## Which of the crystals that contain palladium has the wanted transverse speed of sound

This entry searches 13 crystals that contain palladium for a transverse speed of sound of 1.806 km/s, within 0.030 km/s. Each candidate is calculated in turn with EAM in LAMMPS 22 Jul 2025. For all candidates, the mean atomic mass is known in advance. It is listed here.

```
candidate    structure  mean atomic mass (u)
Pd5Mo            P-62m                 104.7
TaPd8           I4/mmm                 114.7
AgAuPd2           Pmm2                 129.4
FeNi3Pd2          P4mm                  74.1
Fe4Pd             R-3m                  66.0
PdPt3       Cu3Au type                 172.9
Ni5Pd            P-3m1                  66.6
Fe2CoNi4Pd        Pmmm                  64.0
Al2CoPd6            Cm                  83.5
Ni3Pd            P-6m2                  70.6
Ni2Pd            P-3m1                  74.6
Fe2Co3Pd3         P4mm                  76.0
FeNiPd            Imm2                  73.7
```

The choice is guided by earlier results for crystals that contain palladium. In these, a higher mean atomic mass mostly comes with a lower transverse speed of sound.

The search starts with Ni3Pd. The result is 2.386 km/s. Too high. AgAuPd2 is chosen next for its higher mean atomic mass of 129.4 u. The result is 1.704 km/s. The last two points, joined by a straight line, reach the target near a mean atomic mass of 120.6 u. TaPd8 is the nearest candidate left (114.7 u). It gives 1.620 km/s. The result for TaPd8 moved away from the target, against the rule of thumb. The mean atomic mass is not all that counts. To raise the result, we chose Pd5Mo, whose mean atomic mass is lower (104.7 u). This gives 1.827 km/s. That is close enough to 1.806 km/s. This crystal is the one looked for.